**Matching a target effective electron mass within crystals that contain gallium**

I search 8 crystals that contain gallium for an effective electron mass of 0.4 mₑ ± 0.1 mₑ, calculating one candidate after another with LDA in VASP. The geometries come from an earlier relaxation with r2SCAN. For each candidate, the minimum direct gap is already known from earlier calculations:

| candidate | structure | minimum direct gap (eV) |
|---|---|---|
| SrTiGa2O6 | R32 | 1.97 |
| ZnGa2SnN4 | I-42m | 0.75 |
| CaGaAsO | P6_3mc | 1.50 |
| ScGaSiGeO7 | P1 | 3.89 |
| AlGaIn4N6 | Cm | 0.65 |
| YGaIn2N4 | Pm | 0.73 |
| ScGa5N6 | P3m1 | 2.07 |
| Al4GaAsP4 | R3m | 1.70 |

For crystals that contain gallium, earlier results show minimum direct gap and effective electron mass mostly rising together: a larger minimum direct gap usually means a larger effective electron mass. I pick candidates accordingly.

The first candidate is YGaIn2N4, and its effective electron mass comes out as 0.1 mₑ. Too low. I pick Al4GaAsP4, with a larger minimum direct gap of 1.70 eV, and get 0.3 mₑ. This crystal meets the target, which ends the search after two runs.